**Identification of a crystal of prescribed maximum zone-centre phonon frequency without LO shift among crystals of space group P3m1**

To find which of 9 crystals of space group P3m1 has a maximum zone-centre phonon frequency without LO shift of 183 cm⁻¹ within 20 cm⁻¹, calculations with MACE-MPA-0 in MACE were carried out candidate by candidate.

Values of the volume per atom, obtained in earlier calculations, are available for all candidates and are listed below.

| candidate | volume per atom (Å³) |
|---|---|
| LiSbS2 | 26.597 |
| Al5InPN5 | 12.785 |
| LiSbSe2 | 29.518 |
| CuAgSnBi | 23.132 |
| InCuAgPd3 | 16.141 |
| TiVMo2N4 | 9.688 |
| Hg5PbSe6 | 32.604 |
| LiCrAsI | 22.425 |
| LaY2AlO6 | 13.323 |

For crystals of space group P3m1, earlier results indicate that the maximum zone-centre phonon frequency without LO shift is mostly lower where the volume per atom is larger. This was taken into account when the candidates were chosen. First, Al5InPN5 was calculated, yielding a maximum zone-centre phonon frequency without LO shift of 790 cm⁻¹. As the value exceeded the target, Hg5PbSe6, whose volume per atom is larger at 32.604 Å³, was calculated next and gave 152 cm⁻¹. The two most recent results, joined by a straight line, point to a volume per atom of roughly 31.641 Å³. LiSbSe2, with 29.518 Å³, is the nearest remaining candidate, and its calculation gave 202 cm⁻¹. With this, the sought crystal was found after three runs in total.